Calculations with PBEsol in VASP are used to find the pressure for which Ga2Se3 (R-3c) attains a volume per atom of 20.980 Å³, to within 0.030 Å³. The settings considered here are restricted to 0, 0.5, 1 and 2 GPa.

An initial run is made at 0 GPa and results in 21.268 Å³.

It is known that pressure lowers the volume per atom. With the current value too high, the calculation was therefore repeated at 1 GPa, which yielded 20.993 Å³.

This lies within the tolerance, and the search was concluded after two runs.